This search runs through 9 crystals of space group P6_3/mmc one at a time, calculating the Debye temperature with MACE-MPA-0 in MACE 0.3.16, until one gives 318 K within 7 K. Candidates, with their mean atomic mass as already known:

| candidate | mean atomic mass (u) |
|---|---|
| LaZnPd2 | 104.28 |
| ScZnTl | 104.91 |
| AlInCu2O5 | 38.77 |
| Zn2AlInO5 | 39.17 |
| Ti2InB | 55.34 |
| CrMoN2 | 43.99 |
| W2GeC | 113.08 |
| GaCuO2 | 41.32 |
| Zr2InB | 77.02 |

The search is guided by earlier results for crystals of space group P6_3/mmc, in which a higher mean atomic mass mostly came with a lower Debye temperature. Run 1: GaCuO2, with a Debye temperature of 431 K. Too high. A crystal with a higher mean atomic mass is chosen, Ti2InB (55.34 u), and gives 411 K. The value is too high. The candidate LaZnPd2 has a higher mean atomic mass, 104.28 u, and its result is 226 K. The last two results define a straight line that reaches the target at a mean atomic mass of about 79.94 u. The next candidate, Zr2InB (77.02 u), gives 322 K. With this result inside the tolerance, the crystal is identified and the search is complete after four runs.